Using PET-OMat-S in UPET, we look for the biaxial strain in the (10-10) plane that brings the mean nearest-neighbour distance of ZrTiN2 (P-6m2) to 2.195 Å, within 0.001 Å. Runs are available at 0, +1, +2 and +3 % and at no other setting, so the answer must be one of these.

Our first setting is 0 %. It gives 2.201 Å. Our first choice is the setting at one end of the range, and the result is too high. Only one side is left to search. We continue with +2 %, which gives 2.188 Å. A straight line through the last two runs reaches the target at about +0.9 %. The nearest available setting is +1 %, which gives 2.195 Å. With this value inside the tolerance, the search is complete after three runs.